Identifying a crystal with a prescribed formation energy among crystals that contain molybdenum

Which of 13 crystals that contain molybdenum has a formation energy of -2.0415 eV/atom, within a tolerance of 0.0700 eV/atom? To answer this, the formation energy of individual candidates is calculated in turn with r2SCAN+rVV10 in the unnamed code.

For each candidate, the mean nearest-neighbour distance has been determined in previous calculations, as summarised in the table below.

```
candidate    structure  mean nearest-neighbour distance (Å)
ZnMoO4            C2/c                                 1.83
Co6MoSi6        P6/mmm                                 2.34
NbMoSe3S          Pmm2                                 2.50
Nb2Fe3Mo          R-3m                                 2.52
Nb2WMoSe6S2       Pmm2                                 2.50
Ti2AlMo        Heusler                                 2.74
Hf2WMoO10           Cm                                 1.88
TiTaMo2S8         Pmm2                                 2.42
ZnMoO4          I4_1/a                                 1.83
TaMoTe4           P2/m                                 2.75
Ta3WMo2         P4/mmm                                 2.78
CrW2MoO12           Cm                                 1.73
Mo4Te5S3            Cm                                 2.53
```

In selecting candidates, use is made of the observation, based on earlier results for crystals that contain molybdenum, that a larger mean nearest-neighbour distance is mostly associated with a higher formation energy. The search begins with Mo4Te5S3, for which the calculation gives -0.5600 eV/atom. To lower the result, a candidate with a smaller mean nearest-neighbour distance is selected, namely ZnMoO4 (C2/c) (1.83 Å). It yields -1.9792 eV/atom. With this result, the crystal sought has been found, the target of -2.0415 eV/atom having been met after two runs.